Control of mean nearest-neighbour distance in BaCaTi2O6 (P4/mmm) by biaxial strain in the (001) plane

The task is to determine the biaxial strain in the (001) plane at which the mean nearest-neighbour distance of BaCaTi2O6 (P4/mmm) reaches 2.094 Å, within 0.001 Å. This is addressed by calculations with PBEsol in VASP 6.6.1. Calculations are available only at the following settings: -0.75, 0, +0.75 and +1.5 %.

The search begins at +0.75 %, which gives 2.104 Å. At this stage the result is too high. It is known that stretching a crystal usually moves its atoms apart. The search therefore moves to 0 %, where the value is 2.099 Å. Drawing a straight line through the two most recent results gives an estimate of about -0.75 %. At -0.75 %, the nearest setting available, the value is 2.094 Å. The result agrees with the target of 2.094 Å within the tolerance, so no further runs are needed.